Which of 10 crystals of space group R-3m reaches a transverse speed of sound of 4.84 km/s, within 0.08 km/s? Candidates are calculated one after another with PBEsol in Quantum ESPRESSO.

Earlier calculations provide the following volumes per atom for the candidates.

| candidate | volume per atom (Å³) |
|---|---|
| Pb2HN | 16.80 |
| Sr2HN | 19.17 |
| NaYSe2 | 24.93 |
| Mg | 22.60 |
| Ba2HN | 23.22 |
| Mg3ZnO4 | 9.45 |
| NaScF4 | 12.14 |
| Ca2HN | 15.56 |
| KAsS2 | 22.36 |
| KBiS2 | 26.59 |

Earlier results for crystals of space group R-3m mostly pair a larger volume per atom with a lower transverse speed of sound. The next candidate is chosen on that basis.

The first candidate is Mg, with a transverse speed of sound of 3.30 km/s.

The value is too low. NaScF4, whose volume per atom is smaller at 12.14 Å³, gives 3.20 km/s.

For NaScF4, the result departs from the target despite its volume per atom. The search goes on. Mg3ZnO4 follows, chosen for its smaller volume per atom of 9.45 Å³. Result: 4.79 km/s.

This is close enough to 4.84 km/s. The crystal sought has been found after three runs.